The task for GaAlP2 (P3m1) is to find the biaxial strain in the (0001) plane that brings its strain normal to the plane to 0.94 %, within 0.08 %, using PBE calculations in Quantum ESPRESSO 7.5. Only -2, -1, +1 and +2 % are available as settings for the runs.

At +2 %, the first calculation returns −0.73 %. Current result is too low, and a crystal that is stretched in a plane usually gets thinner across it. That points to −1 %, which comes out at 0.44 %. From the last two runs, a linear estimate gives roughly −2.3 %. The closest setting that can be run is −2 %, and it yields 0.89 %. This meets the tolerance. Search finished.